It is to be determined at which share of Ga replaced by In the density of GaSb (zinc blende) is 5.670 g/cm³, with a tolerance of 0.003 g/cm³. PET-OMAD-S calculations in UPET are used for this. For this question, results can be obtained at 0, 25, 50, 75 and 100 % only.

A first run was made at 0 %, giving 5.576 g/cm³. The first run was made at an end of the available range, and the value obtained was too low. Only settings on one side therefore remain, and 50 % is used next. A value of 5.639 g/cm³ is obtained. According to a straight line through the last two points, the target lies at about 75 %. A run at the nearest setting, 75 %, yielded 5.670 g/cm³. As the target is reached within the tolerance, the search is stopped. Three runs were made in all.